So for GeO2 (rutile), we're looking for the thickness of a film with (100) faces where the minimum direct gap comes out at 1.897 eV, within 0.020 eV. The runs are PBE+D3, done in CP2K. We didn't relax the structures in this step. They'd been relaxed with PBEsol before. Runs are possible at 6.6, 8.9, 11.1 and 13.3 Å. That's the full list.

At 11.1 Å, the result is 1.992 eV. That's our starting point. We're above the target. Which way to move? One run can't say. So we try 6.6 Å, and get 2.366 eV. Wrong direction. We turn around and try 13.3 Å. Result: 1.894 eV. That is within the tolerance. We stop here.

Here are all the runs, in the order we made them.

| thickness (Å) | minimum direct gap (eV) |
|---|---|
| 11.1 | 1.992 |
| 6.6 | 2.366 |
| 13.3 | 1.894 |